**Which of the crystals of space group P3m1 that contain carbon reaches a chosen elastic constant C13**

Among 12 crystals of space group P3m1 that contain carbon, we seek an elastic constant C13 of 33.18 GPa, allowing a deviation of 2.00 GPa. Calculations with LDA in CP2K 2026.2 proceed one candidate at a time. The table below lists the mean nearest-neighbour distance for every candidate, taken from earlier calculations.

\begin{tabular}{lr}
\hline
candidate & mean nearest-neighbour distance (Å) \\
\hline
B2TeC & 1.7912 \\
Si3Sn2C & 2.1903 \\
SnPbSeC & 2.3953 \\
GeC & 1.9496 \\
Ge7C & 2.2401 \\
SiPbC2 & 1.9730 \\
Ge3C & 2.1048 \\
SnPbCS & 2.3472 \\
Si3PbC4 & 1.8932 \\
SiGePbC & 2.0933 \\
Si3C & 2.0024 \\
GeSn2C & 2.2846 \\
\hline
\end{tabular}

The choice of the next candidate follows a trend seen in earlier results for crystals of space group P3m1 that contain carbon: a larger mean nearest-neighbour distance mostly comes with a lower elastic constant C13.

For SnPbSeC, our first candidate, the calculation yields 9.41 GPa.

Since the result falls short of the target, the next candidate has a smaller mean nearest-neighbour distance. We take Ge7C (2.2401 Å) and find 33.76 GPa.

The result meets the target of 33.18 GPa, so this crystal is the one sought.